## Screening crystals that contain silver for a target bulk modulus

This search examines 10 crystals that contain silver for a bulk modulus of 144.2 GPa, with a tolerance of 4.0 GPa. Each candidate is calculated individually with PBEsol, using VASP 6.6.1. The candidates and their formation energy, as known from earlier calculations, are given in the table below.

| candidate | structure | formation energy (eV/atom) |
|---|---|---|
| In3AgP2Te2 | P-4m2 | −0.187 |
| ZnAgSb | half-Heusler | 0.078 |
| RbAg2PS4 | I-42m | −0.488 |
| Ta7Ag | Im-3m | 0.120 |
| TaAg3 | Cu3Au type | 0.632 |
| Mg2CdAg | Heusler | −0.177 |
| CdCuAgSiSe4 | I-4 | −0.339 |
| LiCdAg2 | P4/mmm | −0.143 |
| LiAgCl2 | R3m | −1.125 |
| AgAu | P4/mmm | −0.065 |

Earlier results for crystals that contain silver show that those with a higher formation energy mostly have a higher bulk modulus. This guides the choice of candidates.

Starting with RbAg2PS4, one obtains a bulk modulus of 45.6 GPa. This is too low, so a crystal with a higher formation energy is taken next. The choice is Ta7Ag, with a formation energy of 0.120 eV/atom, and it gives 203.1 GPa. Drawing a straight line through the two most recent results, one expects the target at a formation energy of roughly −0.107 eV/atom. Among those left, LiCdAg2 (−0.143 eV/atom) is nearest, and its result is 72.9 GPa. A linear estimate from the last two results places the target near a formation energy of 0.001 eV/atom. The nearest remaining candidate is AgAu, with −0.065 eV/atom, which yields 147.2 GPa. The search among the crystals is therefore complete, with this crystal meeting the target of 144.2 GPa.